Search among sheets that contain bromine for a target in-plane Young's modulus

The search covers 9 sheets that contain bromine, with a target in-plane Young's modulus of 25.42 N/m and a tolerance of 1.00 N/m. Calculations are made with SevenNet-l3i5 in SevenNet 0.13.0, one candidate at a time.

The mean nearest-neighbour distance of each candidate is known from earlier calculations and is listed below.

| candidate | mean nearest-neighbour distance (Å) |
|---|---|
| FeBrCl | 2.5166 |
| SrIBr | 3.1706 |
| ZrHfBr2N2 | 2.4006 |
| SnIBr | 3.0892 |
| CoBrCl | 2.5031 |
| GeIBr | 2.9223 |
| NiBrCl | 2.4565 |
| PbIBr | 3.1497 |
| BaIBr | 3.3470 |

Earlier results for sheets that contain bromine show that those with a larger mean nearest-neighbour distance mostly have a lower in-plane Young's modulus. This is used to guide the choice of candidates.

SrIBr is calculated first, giving 12.79 N/m.

Since the value is too low, SnIBr is calculated next for its smaller mean nearest-neighbour distance of 3.0892 Å. The result is 13.22 N/m.

The result is too low. GeIBr, whose mean nearest-neighbour distance is smaller at 2.9223 Å, follows and gives 25.26 N/m.

With three runs made in total, this crystal is identified as the one sought.